**Screening crystals of three elements for a target formation energy**

Among 10 crystals of three elements, the task is to find a crystal whose formation energy is -2.80 eV/atom to within 0.10 eV/atom. The formation energy is calculated with PBEsol, in VASP 6.6.1, candidate by candidate. The table gives the known mean atomic mass for every candidate.

```
candidate  structure  mean atomic mass (u)
Zr4Si3Ge        P2/m                    65
In5Ni4Cu        P4/m                    87
AlNiPt          I4mm                    94
CoCu2S4         Imma                    45
GeSn5C4          R3m                    71
TaAl10Re        P312                    53
Nb2SiS      P6_3/mmc                    61
NaCuCl2         Amm2                    39
Rb2SiF6        Fm-3m                    35
InFeO3           R3m                    44
```

Among crystals of three elements, a higher mean atomic mass has mostly gone with a higher formation energy in earlier results. The choice follows this.

1. A first calculation, for CoCu2S4, gives -0.30 eV/atom.
2. Above target. Next is Rb2SiF6, whose mean atomic mass is lower, at 35 u. It returns -3.20 eV/atom.
3. The straight line through the two latest results meets the target at a mean atomic mass near 36 u. The next candidate, NaCuCl2 (39 u), returns -1.01 eV/atom.

Search closed without a match. On the results so far and the rule guiding the search, the wanted crystal should have a mean atomic mass between 35 u and 39 u, but none of the untried candidates falls within that range. The nearest result was that of Rb2SiF6, at -3.20 eV/atom.